For GaInCu2Se4 (I-4), find the biaxial strain in the (100) plane that gives a density of 5.63 g/cm³, to within 0.01 g/cm³. You compute each setting with PBEsol in GPAW 26.7.0. Only the settings -1.5, 0, +1.5 and +3 % are available for runs.

The search begins at +3 %, which gives 5.58 g/cm³.

The current value is too low. From physics we know that stretching a crystal usually lowers its density, so 0 % is the sensible next choice. It yields 5.69 g/cm³.

From a linear estimate, the target lies at about +1.6 %. You run the nearest setting, +1.5 %, which gives 5.63 g/cm³.

The value is within the tolerance, and the search ends after three runs.